This entry determines the biaxial strain in the (001) plane at which the in-plane stress of ZnGa2S4 (I-4) reaches -1.654 GPa, within 0.100 GPa, using r2SCAN calculations in GPAW 26.7.0. The data cover the settings -2, -1, +1 and +2 % and no others.

The first run, at +2 %, gives 1.323 GPa. So far the result is too high, and more stretching needs more tensile stress. The search therefore moves to +1 %, which gives 0.693 GPa. Drawing a straight line through the two latest results puts the target near -2.7 %. At -2 %, the nearest setting, the result is -1.605 GPa. Here the result is close enough to -1.654 GPa to fall within the tolerance, which ends the search.